Picking a crystal with a set band gap from crystals that contain tellurium

Which of these 16 crystals that contain tellurium has a band gap of 1.2 eV, give or take 0.1 eV? One candidate at a time, sX-LDA calculations in VASP 6.6.1 answer that. Structures came from an earlier relaxation with r2SCAN.

The table lists the known mean atomic mass for each candidate.

```
candidate      structure  mean atomic mass (u)
CdTe         zinc blende                 120.0
HgTe              P3_221                 164.1
Cd2HgTe3            P3m1                 134.7
Cd3TeSeS            Imm2                  96.0
La2SbTe3          P4/nmm                 130.4
Cd2Pb2Te3Se         P3m1                 137.6
Pb2TeO5             C2/m                  77.7
Al2CuAgTe4            P1                  92.0
Pt2TeSe           P4/mmm                 149.2
Al2CuAgTe4           I-4                  92.0
Cd2TeSe           P4/nmm                 107.8
Hg3TeSeS            Imm2                 140.1
MgTe            P4_2/mnm                  76.0
Zn3CdTe4            Pmm2                 102.4
Zn3TeSeS            Imm2                  72.5
Al2CuAgTe4          Aem2                  92.0
```

Earlier results for crystals that contain tellurium show that those with a higher mean atomic mass mostly have a smaller band gap, which helps guide the choice. First up is Zn3CdTe4, which gives 1.7 eV. To bring the value down, CdTe is next, as its mean atomic mass is higher (120.0 u). The result is 1.2 eV. It falls within the tolerance, so the crystal has been found.